Question: which of the 12 crystals that contain aluminium has a minimum direct gap of 1.0 eV, within 0.1 eV? The minimum direct gap is calculated with PW91 in SIESTA, one candidate at a time.

The volume per atom of each candidate is known from earlier calculations:

```
candidate	structure	volume per atom (Å³)
ScAl2BN4	Pm	10.224
AlInO3	P6_3/mmc	11.382
VAlO4	I-4m2	10.427
AlIn4P5	I-4	25.562
Al2InP3	P3m1	22.960
Sc2AlBiO6	R32	12.527
Al2InAsP2	P3m1	23.838
Al4As3P	Cm	23.064
ScAlBi2O6	R3	12.709
Al7Sb4P3	R3m	26.311
MgZnAl4O8	F-43m	9.849
Li2Al3AuO6	C2/m	10.640
```

In earlier results for crystals that contain aluminium, the minimum direct gap is mostly smaller where the volume per atom is larger. This is used to select among the candidates. For ScAl2BN4, the first candidate, the minimum direct gap is 2.6 eV. Too high, so a crystal with a larger volume per atom is next: Al4As3P, with volume per atom 23.064 Å³. It gives 1.8 eV. Above the target, so the choice moves to a larger volume per atom. AlIn4P5 (25.562 Å³) gives 0.9 eV. The result matches the target 1.0 eV, so this is the crystal looked for. The search stops after three runs.